A screen of crystals that contain oxygen for a given band gap

Here we have 10 crystals that contain oxygen. We want one whose band gap is 1.857 eV, give or take 0.200 eV. The runs use B3LYP in VASP 6.6.1, one candidate at a time. The structures used here come from an earlier relaxation with PBE. The known values of the mean atomic mass are these:

| candidate | structure | mean atomic mass (u) |
|---|---|---|
| CaTiO3 | cubic perovskite | 27.2 |
| Li3CuO3 | P4_2/mnm | 18.9 |
| NaLaO2 | R-3m | 48.5 |
| SiCO4 | C222_1 | 17.3 |
| BaSn2PbO6 | Pmm2 | 67.8 |
| MgZrO3 | C2/m | 32.7 |
| ZrTiO4 | P4/nbm | 33.8 |
| SnTe2O6 | Pa-3 | 52.2 |
| SiO2 | P4_12_12 | 20.0 |
| WO3 | ReO3 type | 58.0 |

Earlier results for crystals that contain oxygen show a pattern. Those with a higher mean atomic mass mostly have a smaller band gap. We use this to choose the next candidate.

First we calculate ZrTiO4. Its band gap is 4.764 eV.

Too high. We need a higher mean atomic mass, so we take WO3 (58.0 u). It gives 1.991 eV.

This is the crystal we want. It took two runs to find it.